### Looking through lead-doped crystals for a given substitution energy

Among 16 lead-doped crystals, I searched for one with a substitution energy of 2.63 eV, to within 0.30 eV, calculating candidates one by one with SevenNet-0 in SevenNet.

From earlier calculations I already have the distance to the site's neighbours for every candidate, listed below.

```
candidate,crystal structure,defect,mean distance to neighbours (Å)
Al2O3,R-3c,"Pb-doped, cell of 40 atoms",2.205
Sc2InN3,P-3m1,"Pb-doped, +3% biaxial strain in the (0001) plane, cell of 24 atoms",2.439
LiMg7,P-6m2,"Pb-doped, cell of 24 atoms",3.203
GaNi,CsCl type,"Pb-doped, cell of 32 atoms",2.702
SnSe,rock salt,"Pb-doped, cell of 32 atoms",3.057
Mg,hcp,"Pb-doped, cell of 36 atoms",3.239
K2NaInP2,C2/c,"Pb-doped, cell of 24 atoms",2.827
HfTi4N5,R-3m,"Pb-doped, cell of 40 atoms",2.408
MoSiGe,I4mm,"Pb-doped, cell of 27 atoms",2.759
GaIn2Sb3,P3m1,"Pb-doped, cell of 24 atoms",2.991
AlBO3,R-3c,"Pb-doped, cell of 40 atoms",2.286
Nb2SnC,P6_3/mmc,"Pb-doped, cell of 32 atoms",3.157
GaAlN2,C222,"Pb-doped, −0.5% biaxial strain in the (110) plane, cell of 32 atoms",2.192
ScInN2,R-3m,"Pb-doped, −2% biaxial strain in the (0001) plane, cell of 28 atoms",2.434
W,bcc,"Pb-doped, cell of 54 atoms",2.837
TiAlO3,R-3,"Pb-doped, cell of 40 atoms",2.406
```

I rely on a trend seen in earlier results for lead-doped crystals: those with a larger distance to the site's neighbours mostly have a lower substitution energy.

For Pb-doped GaIn2Sb3, the first candidate, I get 0.47 eV.

That is too low, so I take a crystal with a smaller distance to the site's neighbours: Pb-doped MoSiGe, with 2.759 Å. It gives 2.43 eV.

That matches the target of 2.63 eV, so the search ends here after two runs.